# Search over pressure for a chosen lattice parameter a of HfTiO4 (P2_1/m)

For HfTiO4 (P2_1/m), the pressure is varied until the lattice parameter a reaches 5.2419 Å within 0.0030 Å. Each run is a PET-MAD-S 1.6+D3(BJ) calculation in UPET. At present, the runs are limited to 0, 1.5, 3 and 6 GPa.

Starting at 0 GPa gives a value of 5.2786 Å.

It is known that pressure usually shortens the lattice parameters. With the current value too high, the next setting is 1.5 GPa, and it gives 5.2605 Å.

A straight line through the last two runs reaches the target at about 3.0 GPa. The nearest available setting is 3 GPa, which gives 5.2438 Å.

That result is close enough to 5.2419 Å, and the search stops after three runs.